## Finding the biaxial strain in the (001) plane that gives BaSe (rock salt) a desired volume per atom

This section seeks the biaxial strain in the (001) plane at which BaSe (rock salt) attains a volume per atom of 38.103 Å³, to within 0.090 Å³, using PBE as implemented in GPAW. Calculations are available only at -1.5, -0.75, 0, +0.75 and +1.5 %, so the answer can be given only in terms of these settings.

Starting at -1.5 %, the first run returns 36.237 Å³. It is established that stretching a crystal usually gives it more volume. As the value found up to this point is too low, the search continued at -0.75 %, where the calculation gave 36.696 Å³. A straight line through the last two runs reaches the target at about +1.55 %. The nearest available setting is +1.5 %, which gives 38.097 Å³. With this value inside the tolerance, the search is complete, having taken three runs in total.